I search for the thickness of a film with (11-20) faces that gives HgTe (wurtzite) a band gap of 1.184 eV, within 0.050 eV. The runs use PBEsol in GPAW 26.7.0. Keep in mind that the setup allows 4.6, 6.9, 9.2 and 11.5 Å and nothing else.

I start at 4.6 Å and get 1.678 eV. The first run was made at an extreme of the available settings, and the value obtained was too high. Only the settings on one side therefore remain, and 9.2 Å is taken next. It gives 0.892 eV.

Since the runs at 4.6 Å and 9.2 Å bracket the target, I run 6.9 Å in between and get 1.178 eV. This meets the target 1.184 eV within the tolerance, so no further runs are needed.